The aim is to find, among 11 crystals that contain carbon, one with a Debye temperature of 503.31 K within 10.00 K. Candidates are calculated one by one using PET-MAD-S 1.6 in UPET.

Earlier calculations give the following values of volume per atom for the candidates.

```
candidate         volume per atom (Å³)
Si2Ge9C5 (Pm)                     16.4
Ta2Nb2WC5 (R-3m)                  11.0
Ta3VC4 (Pm-3m)                    10.7
TaWCN (Cm)                        10.7
Nb2VCN2 (C2)                      10.4
Na2Mg2CS (P4mm)                   18.2
TaSi2C3 (P3m1)                    11.6
GeSn2C (R3m)                      21.9
Ta3WC2 (P3m1)                     13.4
V2PC (P4/mmm)                     11.5
GePb6C5 (R3)                      20.9
```

For crystals that contain carbon, earlier calculations indicate that a lower Debye temperature mostly accompanies a larger volume per atom. The candidates are ranked accordingly.

The search starts with GePb6C5. Its Debye temperature comes out at 254.18 K.

The result lies below the target. We therefore move to a smaller volume per atom and try Ta3WC2 (13.4 Å³), which gives 399.55 K.

As the value falls short of the target, a crystal with a smaller volume per atom is chosen next. This is Ta3VC4, at 10.7 Å³, and the result is 524.89 K.

The last two results, joined by a straight line, indicate a volume per atom of around 11.2 Å³. The closest candidate still available is Ta2Nb2WC5 (11.0 Å³). Its result is 503.11 K.

The result for Ta2Nb2WC5, 503.11 K, lies close enough to 503.31 K, and the search ends after four runs.